Calculations with PBEsol in Quantum ESPRESSO 7.5 locate the pressure at which the lattice parameter a of Cu (fcc) comes to 3.5302 Å, accepting a deviation of 0.0020 Å. We compute this quantity only at 0, 1.5, 3, 4.5 and 6 GPa.

The search begins at 0 GPa, which yields 3.5625 Å. With the current value too high, we turn to 3 GPa, because pressure usually shortens the lattice parameters. This run yields 3.5379 Å. The straight line through the two most recent points crosses the target at roughly 3.9 GPa. Running at 4.5 GPa, as close as the settings allow, gives 3.5310 Å. This result lies within the tolerance, and the search ends.